### Finding the biaxial strain in the (0001) plane that gives GeSnSe2 (R-3m) a chosen density

Our goal: tune the biaxial strain in the (0001) plane until the density of GeSnSe2 (R-3m) comes to 5.84 g/cm³, to within 0.01 g/cm³. Each run is a PBE calculation done in VASP. The list of possible settings is short: -2.4, -1.2, 0, +1.2 and +2.4 %. Nothing outside that list can be run.

The first run is at 0 %, and it gives 5.76 g/cm³. The result is too low. It helps to recall that stretching a crystal usually lowers its density. Following that, we try -2.4 %, which gives 5.91 g/cm³. A straight line through the two most recent points crosses the target at about -1.3 %. Running at the nearest setting, -1.2 %, gives 5.84 g/cm³. Close enough, so no further runs are needed.